We want the ionisation energy of MoO3 (single layer) at 8.37 eV, within 0.01 eV, and need the biaxial strain in its plane that gets us there. Method: revPBE, program: ABINIT. The structures used here were relaxed with PBE first. The available settings are limited to -1.6, -0.8, 0, +0.8 and +1.6 %, and the answer must be sought among these.

First run at +0.8 %: 8.48 eV. That is too high, and one run doesn't show which way to go, so we tried +1.6 % next. It gives 8.53 eV. From a straight line through the two latest results, the target should be near -0.96 %. At -0.8 %, the closest option, the result is 8.38 eV. This falls within the tolerance of the target, and the search ends after three runs.